For SrZnPt (Ima2), the task is to find the biaxial strain in the (001) plane at which the mean nearest-neighbour distance equals 2.7406 Å to within 0.0020 Å. The runs below are PBE calculations done in GPAW. You may choose only among -1.6, -0.8, 0, +0.8 and +1.6 %, since no other settings can be run.

As a starting point, we take -0.8 %. The result is 2.7503 Å. We know that stretching a crystal usually moves its atoms apart. With the current value too high, this points to -1.6 % as the next setting, which gives 2.7405 Å. With this result close enough to 2.7406 Å, the search ends after two runs. For exactly 2.7406 Å, interpolation between the runs gives a setting of about -1.592 %.